Screening of silicon-doped crystals for a target maximum gap near the Fermi level

Among 11 silicon-doped crystals, the aim was to find one with a maximum gap near the Fermi level of 1.6 eV, within 0.1 eV. Each candidate was calculated separately with PBE in VASP.

The table below lists the distance to the site's neighbours of each candidate, taken from earlier calculations.

| candidate | crystal structure | defect | mean distance to neighbours (Å) |
|---|---|---|---|
| Cu3AsS4 | Pmn2_1 | Si-doped, cell of 32 atoms | 2.17 |
| Ba2TaBiO6 | R-3 | Si-doped, cell of 40 atoms | 2.36 |
| CaAs2O6 | P-31m | Si-doped, cell of 27 atoms | 1.80 |
| Al3Ga2InN6 | Cm | Si-doped, cell of 24 atoms | 1.79 |
| AlGaIn2N4 | Pm | Si-doped, cell of 32 atoms | 1.79 |
| Ga7Te10 | R32 | Si-doped, cell of 34 atoms | 2.59 |
| Ga4AsP3 | R-3m | Si-doped, cell of 32 atoms | 2.39 |
| BiFeO3 | R3c | Si-doped, cell of 30 atoms | 1.86 |
| Zn2GeSnO6 | R3 | Si-doped, cell of 40 atoms | 1.85 |
| In2Ge2O7 | C2/m | Si-doped, cell of 33 atoms | 1.84 |
| AlGaCu2S4 | I-4 | Si-doped, cell of 32 atoms | 2.31 |

The choice was guided by earlier results for silicon-doped crystals, in which a larger distance to the site's neighbours was mostly found together with a smaller maximum gap near the Fermi level.

First, Si-doped CaAs2O6 was calculated, giving a maximum gap near the Fermi level of 3.3 eV.

Since the result was above the target, I moved to a larger distance to the site's neighbours and took Si-doped Ga4AsP3 (2.39 Å). This gave 0.3 eV.

The last two results, joined by a straight line, pointed to a distance to the site's neighbours of about 2.13 Å. The next candidate was therefore Si-doped Cu3AsS4, with 2.17 Å, and it gave 1.2 eV.

Since the result was below the target, I moved to a smaller distance to the site's neighbours and took Si-doped Zn2GeSnO6 (1.85 Å). This gave 1.3 eV.

The value was too low. The next candidate therefore had a smaller distance to the site's neighbours: Si-doped In2Ge2O7, with 1.84 Å, which gave 1.5 eV.

The result was within the tolerance, so this crystal was the one looked for.